## Finding the biaxial strain in its plane that gives WMo2S6 (single layer) the wanted electron affinity

At what biaxial strain in its plane does WMo2S6 (single layer) reach an electron affinity of 4.80 eV, within 0.03 eV? To find out, I run calculations with HSE06 in VASP. The crystal structures had been relaxed with PBE before these calculations. The setup allows runs at 0, +1.2, +2.4 and +3.6 %, with no settings in between or beyond these.

At 0 % the result is 4.18 eV.

The starting point was the extreme setting, and the value it produced was too low. Because no setting lies further out, the remaining candidates are all on one side. Running +1.2 % gives 4.39 eV.

From the last two runs, a linear estimate gives +3.5 %. The closest setting available is +3.6 %, and it gives 4.79 eV.

The result is within the tolerance, so no further runs are needed. The search took three runs in total.

The table below lists all runs described above, in the order in which they were made.

```json
[
  {"strain (%)": 0, "electron affinity (eV)": 4.18},
  {"strain (%)": 1.2, "electron affinity (eV)": 4.39},
  {"strain (%)": 3.6, "electron affinity (eV)": 4.79}
]
```